## Dependence of the in-plane stress of V2SeS (Pmmn) on biaxial strain in the (010) plane

This section determines the biaxial strain in the (010) plane at which the in-plane stress of V2SeS (Pmmn) reaches 2.45 GPa, within 0.30 GPa. The question is answered by calculations with PBEsol in VASP 6.6.1. Calculations can be performed only at the following settings: -1.6, -0.8, +0.8 and +1.6 %.

The first run, at +0.8 %, gives 1.65 GPa. It is known that more stretching needs more tensile stress. As the value at this stage is too low, the search proceeds to +1.6 %, which gives 3.14 GPa. No available setting reproduces the target of 2.45 GPa within the tolerance. It lies between the results for the neighbouring settings +0.8 % and +1.6 %, of which +1.6 % comes closer, giving 3.14 GPa. A straight line through the two results reaches the target at approximately +1.23 %.